The task is to find the pressure at which Bi (R-3m) has a lattice parameter a of 4.4455 Å, to within 0.0040 Å. Calculations with LDA, performed in CP2K 2026.2, provide the answer. The setup permits calculations at 0, 1, 2 and 4 GPa, and no other values can be chosen.

At 0 GPa, the calculation yields 4.4838 Å. It is known that pressure usually shortens the lattice parameters. With the present value too high, the search therefore continues with 2 GPa, and the result is 4.4432 Å. With this value the target of 4.4455 Å is met within the tolerance, and the search is finished.